At which share of In replaced by Al does the volume per atom of In (I4/mmm) come to 19.3 Å³, within 0.6 Å³? The following runs with PBE in VASP settle this. The workflow can run calculations only at 0, 25, 50, 75 and 100 %.

The search begins with a run at 50 %, which gives 22.2 Å³. The result lies above the target. A second run at 0 % is needed to find the direction, and it gives 27.5 Å³.

Fitting a straight line to the last two runs places the target at about 77 %. We take 75 %, the nearest available setting, which yields 19.2 Å³. That is close enough to 19.3 Å³ to fall within the tolerance, and the search stops after three runs.

The table below lists every run described above, in the order in which it was made.

```
share replaced (%),volume per atom (Å³)
50,22.2
0,27.5
75,19.2
```